# Finding the pressure at which CaHfSO2 (P4/mmm) reaches the wanted lattice parameter a

To see where the lattice parameter a of CaHfSO2 (P4/mmm) comes to 4.009 Å within 0.003 Å, I varied the pressure and calculated each case with PBE in VASP. Any run I do has to be at one of 0, 3, 6 and 9 GPa, as no other settings are possible.

The first calculation was at 0 GPa. It came out at 4.076 Å. The last result was too high, and since pressure usually shortens the lattice parameters, 3 GPa was the sensible next setting. That run gave 4.053 Å. A linear estimate from the two latest runs gives about 8.7 GPa. The nearest available setting is 9 GPa, and there the result was 4.011 Å. Close enough to the target, so I stopped here.